We want the pressure at which the band gap of SiO2 (P3_221) comes to 6.012 eV, give or take 0.020 eV, and we are finding it with LDA in VASP 6.6.1. The available settings are 0, 1.5, 3 and 4.5 GPa, and nothing in between can be run.

At 0 GPa, the starting point, the result is 5.764 eV.

A value that is too low from the very end of the range narrows things down to one side. Our next run therefore used 1.5 GPa, and it returned 5.894 eV.

A straight line through the last two runs reaches the target at about 2.9 GPa. The nearest setting we can use is 3 GPa, which gives 6.001 eV.

That is within the tolerance, so the search ends here after three runs.